Question: at which biaxial strain in the (001) plane does the volume per atom of Cu2GeSe3 (Imm2) come to 21.155 Å³, within 0.010 Å³? I answer it with PBEsol calculations in the unnamed plane-wave code. I can only run the calculation at -1, -0.5, 0, +0.5 and +1 %.

I begin with +1 % and get 21.298 Å³. I need to correct a value that is too high. Given that stretching a crystal usually gives it more volume, the setting to try is +0.5 %. It yields 21.228 Å³. A linear estimate gives about -0.02 %. I take 0 %, the nearest setting, and get 21.156 Å³. That is within the tolerance, so I stop here.